To find out which share of Pd replaced by Ru gives Pd (fcc) a density of 12.17 g/cm³, within 0.02 g/cm³, we carry out a series of PBEsol calculations in VASP. Calculations are available only at the following settings: 0, 25, 50 and 75 %.

At 75 %, the first run gives 12.52 g/cm³. Starting at the limit of the range, the first run gave too high a value. The remaining settings all lie on one side of it. Of these, 25 % comes next. Its run gives 12.29 g/cm³.

That moved in the right direction without reaching the target. A run further on, at 0 %, gives 12.17 g/cm³. Since this agrees with 12.17 g/cm³ within the tolerance, the search is complete after three runs.